### Finding a target shear modulus among crystals that contain tin

Among 13 crystals that contain tin, one with a shear modulus of 39 GPa, within 2 GPa, was sought. Each candidate was calculated in turn with MACE-MPA-0 in MACE.

Before the search, the formation energy of each candidate was already known from earlier calculations:

```
candidate  structure  formation energy (eV/atom)
TiSiSn2O8       C2/m                       -2.32
Ca2SnPbO6       C2/m                       -2.12
Si3Sn13         P3m1                        0.09
ZnCo2Sn       P4/mmm                        0.04
GeSnPb3C3       Pmm2                        1.02
Hf3Sn3N8        R-3m                       -0.73
Si6GeSn          R3m                        0.07
Cd2SnO4         Pbam                       -1.48
Sn3N4          I-43d                        0.27
GeSnSe4         Imma                       -0.24
InCuSnO4        Imma                       -1.31
Hf3Sn3N8        Imm2                       -0.71
BaHf2SnO6     P4/mmm                       -3.06
```

For crystals that contain tin, earlier results indicated that the shear modulus is mostly lower where the formation energy is higher. This was used to pick candidates.

The search began with GeSnPb3C3, whose shear modulus came out as 35 GPa.

To raise the value, a lower formation energy was needed. Sn3N4, with a formation energy of 0.27 eV/atom, came next and gave 40 GPa.

This crystal met the target of 39 GPa and was therefore the one sought.